# Strain along [1-100] under uniaxial stress as a handle on the volume per atom of MoN2 (P6_3/mmc)

For MoN2 (P6_3/mmc), the task is to tune the strain along [1-100] under uniaxial stress until the volume per atom is 9.61 Å³ to within 0.01 Å³. The calculations were done with r2SCAN in VASP 6.6.1. Runs are limited to 0, +0.8, +1.6 and +2.4 %, and no other settings are available.

The first run, at 0 %, gives 9.48 Å³. The current value is too low, and stretching a crystal usually gives it more volume. That makes +0.8 % the sensible next step. It gave 9.52 Å³. From the last two runs, a linear estimate gives about +2.60 %. The next run is at +2.4 %, the closest setting available, and it gives 9.61 Å³. This one is inside the tolerance, which ends the search.

Below is the full list of runs, in the same order as they were carried out.

```
strain (%)  volume per atom (Å³)
0                           9.48
0.8                         9.52
2.4                         9.61
```